## Selecting from crystals of space group C2/m by their formation energy

Among 12 crystals of space group C2/m, which one reaches a formation energy of -2.915 eV/atom within 0.100 eV/atom? The formation energy is calculated for a single candidate at a time, using PBE in CP2K 2026.2.

For each candidate, the mean nearest-neighbour distance is available from previous calculations and is listed below.

| candidate | mean nearest-neighbour distance (Å) |
|---|---|
| LaTaFe4Si4 | 2.37 |
| Ge3Sn | 2.55 |
| Co2PdPtO4 | 1.94 |
| WAs2 | 2.58 |
| Hf4CN3 | 2.26 |
| VW2Ge6 | 2.68 |
| MgMoPb2O6 | 2.09 |
| TaAs2 | 2.63 |
| TaAlO4 | 1.87 |
| Hf4SnO10 | 2.18 |
| Hf5CN4 | 2.24 |
| VW2Si6 | 2.56 |

Within crystals of space group C2/m, earlier results show the mean nearest-neighbour distances and formation energies mostly rising together, with a larger mean nearest-neighbour distance usually meaning a higher formation energy. This is what guides our choice. Starting with VW2Si6, we get -0.334 eV/atom. The value is too high. Co2PdPtO4 has a smaller mean nearest-neighbour distance, namely 1.94 Å, so it comes next, giving -0.830 eV/atom. The result is above the target, so we pick a crystal with a smaller mean nearest-neighbour distance. TaAlO4, at 1.87 Å, gives -2.975 eV/atom. The value agrees with the target within the tolerance, and the search is complete after three runs.